The task is to find, among 16 crystals of space group P-3m1, a crystal with a density of 8.457 g/cm³ give or take 0.200 g/cm³. We work through the candidates one by one, using r2SCAN+D3(BJ) in VASP.

Here is the mean atomic mass of each candidate, known before the search begins.

| candidate | mean atomic mass (u) |
|---|---|
| PtSnSe4 | 104.9 |
| V3SnSe8 | 75.3 |
| Zr2SeS3 | 59.6 |
| BiSe | 144.0 |
| WMoSe2S2 | 83.6 |
| NbWSe4 | 98.8 |
| Sc2CdSnO6 | 41.7 |
| TiSn3Se4S4 | 70.7 |
| TiReS4 | 60.4 |
| Re2SeS3 | 91.3 |
| GaInS2 | 62.2 |
| PbP | 119.1 |
| Sn3Se4S2 | 81.8 |
| Mg2CdBi2 | 115.8 |
| Sb4TeSe | 115.6 |
| TiSnSe4 | 80.4 |

For crystals of space group P-3m1, earlier results point to a simple trend: the mean atomic mass and the density tend to rise together, so a higher mean atomic mass mostly means a higher density. That trend guides our choice.

The search opens with TiReS4, whose calculated density is 5.415 g/cm³.

The value lies below the target, so we turn to PbP, whose mean atomic mass of 119.1 u is higher. It comes out at 8.324 g/cm³.

This crystal matches the target of 8.457 g/cm³, so the search ends after two runs.